The volume per atom of crystals that contain phosphorus and the search for a wanted value

The question here is which of 12 crystals that contain phosphorus has a volume per atom of 23.2 Å³, within 0.8 Å³. The volume per atom is calculated with PBE in VASP, for one candidate at a time. Each candidate's mean atomic mass is known beforehand, as the following table shows.

<table>
<tr><th>candidate</th><th>structure</th><th>mean atomic mass (u)</th></tr>
<tr><td>Cs2Rb2PBr</td><td>R-3m</td><td>91</td></tr>
<tr><td>Mg2CdAsP</td><td>P3m1</td><td>53</td></tr>
<tr><td>GaIn3Sb3P</td><td>Pmm2</td><td>101</td></tr>
<tr><td>HoCr2BP</td><td>Cmcm</td><td>62</td></tr>
<tr><td>Al2B2PN3</td><td>Cm</td><td>19</td></tr>
<tr><td>GaInAsP</td><td>Pc</td><td>73</td></tr>
<tr><td>AlIn4P5</td><td>I-4</td><td>64</td></tr>
<tr><td>Pb2BiPS6</td><td>C2/m</td><td>85</td></tr>
<tr><td>MnZnPI</td><td>P3m1</td><td>70</td></tr>
<tr><td>AlGaSbP</td><td>P3m1</td><td>62</td></tr>
<tr><td>Mn3Ni20P6</td><td>Fm-3m</td><td>53</td></tr>
<tr><td>GaInBiP</td><td>P3m1</td><td>106</td></tr>
</table>

Previous calculations on crystals that contain phosphorus indicate that the volume per atom is mostly larger where the mean atomic mass is higher. This relation, limited to crystals that contain phosphorus, is used to choose the next candidate. Taking GaIn3Sb3P as the first candidate, we obtain a volume per atom of 32.2 Å³. Since the result exceeds the target, we turn to a lower mean atomic mass and take Pb2BiPS6, with 85 u, which gives 23.7 Å³. That agrees with 23.2 Å³ within the tolerance, so this crystal is the one we were looking for.